**On the maximum zone-centre phonon frequency without LO shift of crystals of space group Cmc2_1 and the search for a target value**

To identify which of 9 crystals of space group Cmc2_1 has a maximum zone-centre phonon frequency without LO shift of 376.24 cm⁻¹ within 20.00 cm⁻¹, we compute the maximum zone-centre phonon frequency without LO shift of individual candidates sequentially with PET-OMat-S+D3(BJ) in UPET. Previously calculated values of the volume per atom are available for all candidates and are reported in the table that follows.

| candidate | volume per atom (Å³) |
|---|---|
| Li2GeO3 | 10.57 |
| Zn2CdO3 | 13.46 |
| In2S3 | 23.69 |
| In2Te3 | 33.29 |
| In2O3 | 12.82 |
| GaIn2Sb3 | 32.82 |
| In3BN4 | 12.42 |
| ScIn2N3 | 15.24 |
| In2Se3 | 27.09 |

The choice of the next candidate is informed by earlier results for crystals of space group Cmc2_1, in which the maximum zone-centre phonon frequency without LO shift tends to be lower where the volume per atom is larger.

The search starts with In2Se3, which gives 228.17 cm⁻¹. The result being too low, the search proceeds to In2S3, whose volume per atom of 23.69 Å³ is smaller. It returns 345.51 cm⁻¹. With the result too low, ScIn2N3 is selected for its smaller volume per atom (15.24 Å³). Its calculated value is 591.73 cm⁻¹. Based on the results obtained so far and the rule guiding the search, the desired crystal would be expected to have a volume per atom between 15.24 Å³ and 23.69 Å³. None of the remaining candidates falls within this interval, so the search concludes without a match after three runs. The closest result was that of In2S3, at 345.51 cm⁻¹.